The question was at which share of Ga replaced by Al LiGaO2 (Pna2_1) would have a formation energy of -2.5916 eV/atom, to within 0.0400 eV/atom. Calculations with SevenNet-l3i5 in SevenNet 0.13.0 were used to answer it. The only settings at which runs could be carried out were 0, 25, 50, 75 and 100 %.

I started at 25 %, which gave -2.2092 eV/atom. The value was above the target. Since one run could not show the direction, a second run was made at 75 %, which gave -2.5669 eV/atom. The result was within the tolerance, and the search ended here after two runs.